# Maximum zone-centre phonon frequency without LO shift across crystals of space group R-3m and choice of a crystal with the wanted value

Here the question is which of 11 crystals of space group R-3m reaches a maximum zone-centre phonon frequency without LO shift of 175.77 cm⁻¹ within 20.00 cm⁻¹, answered by calculating one candidate at a time with PET-MAD-S 1.6 in UPET 0.3.1.

The bulk modulus of each candidate, known from earlier calculations, is listed in the following table.

```json
[
  {"candidate": "NaAgCl2", "bulk modulus (GPa)": 36.1},
  {"candidate": "AgHF2", "bulk modulus (GPa)": 46.2},
  {"candidate": "TiVSi2", "bulk modulus (GPa)": 126.8},
  {"candidate": "MgGa2As2", "bulk modulus (GPa)": 64.3},
  {"candidate": "GaIn4N5", "bulk modulus (GPa)": 195.7},
  {"candidate": "Sn2Pb3Se3S2", "bulk modulus (GPa)": 50.7},
  {"candidate": "Ta4Nb3C7", "bulk modulus (GPa)": 233.5},
  {"candidate": "Ti2Ta3V2C7", "bulk modulus (GPa)": 234.6},
  {"candidate": "MgAl2As2", "bulk modulus (GPa)": 65.9},
  {"candidate": "ZnGeSe2", "bulk modulus (GPa)": 70.3},
  {"candidate": "MgIn2As2", "bulk modulus (GPa)": 55.2}
]
```

Earlier results for crystals of space group R-3m show that those with a higher bulk modulus mostly have a higher maximum zone-centre phonon frequency without LO shift. This trend guided the choice of candidates.

First in line is Ta4Nb3C7, yielding 607.85 cm⁻¹. The value lies above the target. The search therefore moves to TiVSi2, whose bulk modulus of 126.8 GPa is lower, and obtains 423.96 cm⁻¹. Too high. A crystal with a lower bulk modulus is chosen, MgAl2As2 (65.9 GPa), and gives 420.97 cm⁻¹. As the value is above the target, NaAgCl2 is chosen next for its lower bulk modulus of 36.1 GPa, and it gives 184.99 cm⁻¹. The search thus ends with this crystal, which meets the target within the tolerance.